### Setting the biaxial strain in the (110) plane to match a wanted volume per atom for Zn3Ni2Cu (P4/mmm)

The question here is at which biaxial strain in the (110) plane the volume per atom of Zn3Ni2Cu (P4/mmm) reaches 11.54 Å³, within 0.02 Å³. We answer it with PBEsol calculations in GPAW. The settings available for a run are -2, -1, 0, +1 and +2 %, and nothing in between.

We start at −1 % and get 11.66 Å³. We know that stretching a crystal usually gives it more volume. With the current value too high, the workflow steps to −2 % and obtains 11.54 Å³. This is within the tolerance of the target, so the search stops here.